Which of 15 crystals that contain boron has an elastic constant C11 of 148 GPa, within 10 GPa, is determined by calculating the elastic constant C11 of one candidate at a time with PET-MAD-S 1.6 in UPET.

The candidates and their volume per atom, known from earlier calculations, are as follows.

| candidate | structure | volume per atom (Å³) |
|---|---|---|
| TiWBC | R3m | 10.674 |
| InBSbAs | P3m1 | 22.968 |
| B2TeS2 | I4_1md | 17.017 |
| ScBS3 | R-3c | 19.287 |
| AlB5As2P4 | P3m1 | 13.580 |
| GePbB12 | P4/mmm | 10.215 |
| Al2InBAs4 | P3m1 | 21.938 |
| AlGaBN3 | P3m1 | 9.236 |
| B4Sb2AsP | P-42m | 15.178 |
| ScZn3B | Pm-3m | 14.503 |
| InB5Sb4As2 | P3m1 | 18.744 |
| W4BO | I-4m2 | 12.516 |
| InBSb2 | P-4m2 | 25.552 |
| Al2InBSb4 | R3m | 27.869 |
| ScBSe3 | I-4m2 | 20.650 |

Earlier results show that for crystals that contain boron the elastic constant C11 is mostly lower when the volume per atom is larger. The choice of candidates follows this trend. Starting with InBSbAs, the calculated elastic constant C11 is 117 GPa. With the value too low, the next choice is ScBSe3, whose volume per atom of 20.650 Å³ is smaller. The calculation gives 152 GPa. This meets the target within the tolerance, and the crystal sought is thus identified.